## Value of biaxial strain in the (001) plane giving a required band gap for HfSiSnO6 (P2)

Runs with PBE in GPAW determine at which biaxial strain in the (001) plane the band gap of HfSiSnO6 (P2) comes to 3.360 eV, within 0.010 eV. The available settings are limited to -2, -1, 0, +1 and +2 %.

The search starts at +1 %, with a result of 3.320 eV. The result lies below the target, and a single run gives no direction. The run at +2 % gives 3.233 eV. Moving the other way, to −1 %, gives 3.434 eV. A linear estimate through the last two results gives about +0.1 %. Nearest available is 0 %: 3.387 eV. The search ends without a match. The results for 0 % and +1 %, which are neighbours, bracket 3.360 eV, yet both fall outside the tolerance. The closest is 0 % at 3.387 eV, and linear interpolation puts the target near +0.4 %.